For Li2Se (antifluorite), which share of Se replaced by S gives a density of 2.834 g/cm³ within 0.060 g/cm³? Calculations with PBE in VASP answer this. Results can be obtained only for 0, 25, 50, 75 and 100 %.

We begin at 100 % and get 1.637 g/cm³. Too low on the first run, which used an end setting. The remaining settings all lie on one side. Next: 50 %. Result: 2.286 g/cm³. A straight line through the last two runs reaches the target at about 8 %. The nearest available setting is 0 %. It gives 2.835 g/cm³. The result is close enough to 2.834 g/cm³. The search ends here, after three runs.